The aim is to find the biaxial strain in the (001) plane at which the density of Ta (bcc) reaches 16.70 g/cm³, within 0.01 g/cm³. Calculations with PET-MAD-S 1.6 in UPET are used to answer this. Runs can be carried out at -1.5, -0.75, 0, +0.75 and +1.5 %, and at no other settings.

A first calculation is made at 0 % and gives 16.58 g/cm³. It is known that stretching a crystal usually lowers its density. With the current value too low, the search therefore continues at -0.75 %, where the result is 16.64 g/cm³. From a straight line through the latest two points, the target is expected at about -1.50 %. The next run therefore uses -1.5 %, the closest available setting, and yields 16.71 g/cm³. That value is acceptable, and the search is complete.